Goal: find which of 13 crystals that contain magnesium has a formation energy of -0.512 eV/atom, within 0.070 eV/atom. We calculate the formation energy one candidate at a time with WC in GPAW 26.7.0. From earlier calculations we already know the mean nearest-neighbour distance for every candidate. Here they are:

```json
[
  {"candidate": "MgAl2S4 (spinel)", "mean nearest-neighbour distance (Å)": 2.415},
  {"candidate": "LiMgSb (P6_3mc)", "mean nearest-neighbour distance (Å)": 2.852},
  {"candidate": "Mg2Cd2SeS3 (Amm2)", "mean nearest-neighbour distance (Å)": 2.485},
  {"candidate": "MgZnO2 (R-3m)", "mean nearest-neighbour distance (Å)": 2.113},
  {"candidate": "Mg3Sb2 (P-3m1)", "mean nearest-neighbour distance (Å)": 2.871},
  {"candidate": "Mg2Ge (antifluorite)", "mean nearest-neighbour distance (Å)": 2.760},
  {"candidate": "Mg2Si (antifluorite)", "mean nearest-neighbour distance (Å)": 2.741},
  {"candidate": "MgGeP2 (I-42d)", "mean nearest-neighbour distance (Å)": 2.385},
  {"candidate": "KMgBi (P4/nmm)", "mean nearest-neighbour distance (Å)": 3.206},
  {"candidate": "MgAu3 (Cu3Au type)", "mean nearest-neighbour distance (Å)": 2.900},
  {"candidate": "Ca2MgAsN (P4/mmm)", "mean nearest-neighbour distance (Å)": 2.420},
  {"candidate": "MgTiO3 (cubic perovskite)", "mean nearest-neighbour distance (Å)": 2.062},
  {"candidate": "Mg2Zn2SeS3 (Amm2)", "mean nearest-neighbour distance (Å)": 2.378}
]
```

Earlier work on crystals that contain magnesium suggests a rule of thumb: where the mean nearest-neighbour distance is larger, the formation energy is mostly higher too. We follow it here. The first run is Mg3Sb2, giving -0.399 eV/atom. Since the value exceeds the target, the next candidate is LiMgSb, whose mean nearest-neighbour distance is smaller at 2.852 Å. Its result is -0.519 eV/atom. This one fits -0.512 eV/atom within the tolerance, so the search ends here after two runs.